Screening crystals that contain boron by effective electron mass

The task: find one of 11 crystals that contain boron whose effective electron mass is 0.400 mₑ, within 0.030 mₑ. We calculate candidates one by one with r2SCAN+SOC in the unnamed code.

Here is the band gap of each candidate, as known from earlier calculations.

| candidate | structure | band gap (eV) |
|---|---|---|
| InBN2 | R3m | 1.2 |
| InCu2BSe4 | I-4 | 0.9 |
| ScBN2 | R3m | 2.9 |
| GaCu2BSe4 | I-4 | 1.3 |
| BN | wurtzite | 5.7 |
| K2ScBO4 | F-43m | 3.6 |
| ScIn2BN4 | P3m1 | 0.9 |
| K2InBO4 | F-43m | 2.7 |
| AlCu2BSe4 | I-4 | 1.8 |
| YB3O6 | Ibam | 5.6 |
| B3SbAsP | P3m1 | 0.5 |

We draw on earlier results for crystals that contain boron. In these, a larger band gap mostly means a larger effective electron mass. That steers the choice.

Candidate one is K2ScBO4. The calculation gives 0.471 mₑ. Above the target. Next comes K2InBO4, with a smaller band gap of 2.7 eV. It gives 0.413 mₑ. This crystal meets the target. No further calculation is needed.